At which pressure does the lattice parameter c of In4Te2SeS (Fmm2) come to 10.6867 Å, within 0.0400 Å? This is determined with PBEsol in Quantum ESPRESSO 7.5. Calculations are available for 0, 1, 2 and 4 GPa only.

The search is started at 0 GPa, which gives 11.5069 Å. The result is too high, and pressure usually shortens the lattice parameters. The next setting is therefore 1 GPa, for which 11.1093 Å is obtained. From the last two runs, a straight line suggests about 2.1 GPa. The closest setting available is 2 GPa, which yields 10.9666 Å. Linear estimation from the last two results gives about 4.0 GPa. At 4 GPa, the nearest setting available, 10.7112 Å is obtained. The target is thus met within the tolerance after four runs.